ZrMoN2 (R-3m): the biaxial strain in the (10-10) plane that gives a chosen volume per atom

For ZrMoN2 (R-3m), the biaxial strain in the (10-10) plane is sought at which the volume per atom equals 11.02 Å³ to within 0.01 Å³. The runs use PET-OMat-S in UPET 0.3.1. Calculations can be done at -1.5, -0.75, 0, +0.75 and +1.5 % and at no other setting.

Starting at +0.75 %, the result is 11.06 Å³. It is known that stretching a crystal usually gives it more volume. With the current value too high, the search continues at -0.75 %, which yields 10.96 Å³.

The last two runs, joined by a straight line, point to about +0.15 %. At 0 %, the nearest setting available, the result is 11.02 Å³. The search ends here, after three runs: 0 % gives 11.02 Å³, close enough to 11.02 Å³.